**MgBr2 (CdI2 type): biaxial strain in the (0001) plane needed for a given volume per atom**

At which biaxial strain in the (0001) plane does MgBr2 (CdI2 type) have a volume per atom of 24.689 Å³? Tolerance 0.030 Å³. Runs use LDA in CP2K. Settings are limited to -1, -0.5, 0, +0.5 and +1 %. Other values cannot be run.

First run at −0.5 %: 24.864 Å³. −1 % is next, because stretching a crystal usually gives it more volume and the value so far is too high. It gives 24.699 Å³. That is within the tolerance. We stop here.